Among 13 films that contain phosphorus, we looked for a crystal with an electron affinity of 3.50 eV, within 0.08 eV. Each candidate was calculated separately with HSE06@PBE in GPAW 26.7.0. The crystal structures had been relaxed beforehand with PBEsol.

Before the search began, we collected the band gap of each candidate from earlier calculations, as shown in the table.

```
candidate        crystal structure                     film  band gap (eV)
B4PN3(010)                      Cm                    5.4 Å          3.830
Ga2AsP(010)                     Cm                   17.6 Å          1.813
BPC2(110)                   P222_1                    5.7 Å          0.479
Li4PC2N3(110)                 Amm2                    4.0 Å          4.080
K2Be2AsP(11-20)              P-6m2                    5.7 Å          2.167
Al2InP3(11-20)                P3m1                    4.0 Å          2.861
Al5As2P3(110)                    –  10 Å, As at the surface          1.484
Al3Sb2P(100)                  Imm2                    8.4 Å          1.530
Al3AsP2(11-20)                P3m1                    7.8 Å          1.960
GaBP2(11-20)                  P3m1                    3.5 Å          1.977
BP(10-10)                 wurtzite                   13.8 Å          1.209
Al5As3P2(100)                 Imm2                    7.9 Å          1.947
GaInP2(11-20)                 P3m1                    8.0 Å          2.334
```

For films that contain phosphorus, earlier results had shown that the band gap and the electron affinity mostly moved in opposite directions, with a larger band gap giving a smaller electron affinity. We relied on this when choosing.

The calculation for the first candidate, BP(10-10), gave 4.10 eV.

Because the last result was too high, Ga2AsP(010), with a larger band gap of 1.813 eV, was calculated next and gave 3.61 eV.

Drawing a straight line through the last two results gave a band gap of about 1.949 eV for the target. We chose Al5As3P2(100), whose band gap of 1.947 eV was nearest among those left, and obtained 4.01 eV.

With Al5As3P2(100), the result moved away from the target although the rule of thumb suggested otherwise, so the band gap was not the only factor at work. The search continued. With the result too high, we chose GaInP2(11-20), whose band gap of 2.334 eV was larger. Its calculation gave 3.49 eV.

This was the crystal in question, found after four runs.